We want to find the strain along [100] under uniaxial stress at which Pb2BrClF2 (P4mm) has a mean nearest-neighbour distance of 2.741 Å, give or take 0.001 Å. To do so, we run calculations with PBE in VASP 6.6.1. It helps to keep in mind that the calculations cover just -3, -1.5, 0, +1.5 and +3 %, and nothing beyond these settings.

At 0 %, the starting point, the result is 2.761 Å. With the current result too high, physics offers a clear hint: stretching a crystal usually moves its atoms apart. Following that hint, the search moves to -3 %, which gives 2.741 Å. This run, at -3 %, gives 2.741 Å and meets the target. In all, two runs were needed.